This memo records a search among 11 crystals of space group P4/mmm that contain cobalt for a transverse speed of sound of 4.1 km/s within 0.1 km/s, calculating one candidate at a time with PET-OMat-S in UPET. Each candidate's mean atomic mass is available in advance, as listed:

| candidate | mean atomic mass (u) |
|---|---|
| CoRuSi4 | 45.39 |
| TiTaCo2 | 86.67 |
| Ca2TiCoO6 | 28.29 |
| MnCoPt6 | 160.54 |
| Fe5Co3Pd2 | 66.89 |
| Mn2AlCo4Ge | 55.65 |
| Fe5Co2PdPt2 | 89.37 |
| Mn2Al3Co | 41.63 |
| FeCoPd2 | 81.90 |
| Al6CoPtRh4 | 68.96 |
| Fe3Co4Pt | 74.79 |

Among crystals of space group P4/mmm that contain cobalt, mean atomic mass and transverse speed of sound mostly move in opposite directions in earlier results: a higher mean atomic mass goes with a lower transverse speed of sound. The search uses this. Starting with CoRuSi4, the calculated transverse speed of sound is 2.9 km/s. The last value is too low. Moving to a lower mean atomic mass, the next candidate is Ca2TiCoO6, with 28.29 u. It gives 4.5 km/s. A straight line through the last two results places the target at a mean atomic mass of about 32.57 u. Of the remaining candidates, Mn2Al3Co is nearest, at 41.63 u, and gives 4.1 km/s. This crystal satisfies the requirement, so no further candidates are checked. Total: three runs.